Search over pressure for ZrHf2SiSe8 (Amm2): the lattice parameter b should come to 7.445 Å within 0.002 Å. Calculations: PET-MAD-S 1.6+D3(BJ), UPET 0.3.1. Runs are limited to 0, 0.5, 1 and 1.5 GPa.

At 0 GPa the calculation gives 7.471 Å. So far the result is too high. Because pressure usually shortens the lattice parameters, the search moves to 0.5 GPa. The result there is 7.457 Å.

On a straight line through the last two runs, the target falls at about 0.93 GPa. The run at 1 GPa, closest to that, gives 7.444 Å. This meets the target within the tolerance, and no further runs are needed.